Search for the biaxial strain in the (001) plane that gives TaMnAlRu (F-43m) a target mean nearest-neighbour distance

At which biaxial strain in the (001) plane does TaMnAlRu (F-43m) have a mean nearest-neighbour distance of 2.5943 Å? A deviation of up to 0.0009 Å is accepted. The search uses LDA calculations run in VASP. Runs are possible only at the following settings: -1.5, -1, -0.5 and 0 %.

The search starts at 0 %. The result is 2.5963 Å.

The last result was too high. It follows from physics that stretching a crystal usually moves its atoms apart. The search accordingly proceeds to -1 %. The run gives 2.5875 Å.

The target is bracketed by -1 % and 0 %. A run at -0.5 % follows. It gives 2.5918 Å.

The settings -0.5 % and 0 % are neighbours in the range. The target of 2.5943 Å lies between their results. Neither result is within the tolerance. The closer one is 0 %, with 2.5963 Å. A straight line between the two results reaches the target at about -0.22 %.